Target lattice parameter a for BiO2 (P4_2/mnm), varying the pressure

Goal: find the pressure at which the lattice parameter a of BiO2 (P4_2/mnm) reaches 5.07 Å, within 0.01 Å. Calculations with r2SCAN in GPAW 26.7.0 answer this. The settings open to us are limited to 0, 2, 4 and 8 GPa.

The first run, at 0 GPa, gives 5.10 Å. Next run: 2 GPa, chosen because the value is too high and pressure usually shortens the lattice parameters. It gives 5.07 Å. Target reached within the tolerance after two runs, so no further runs are needed.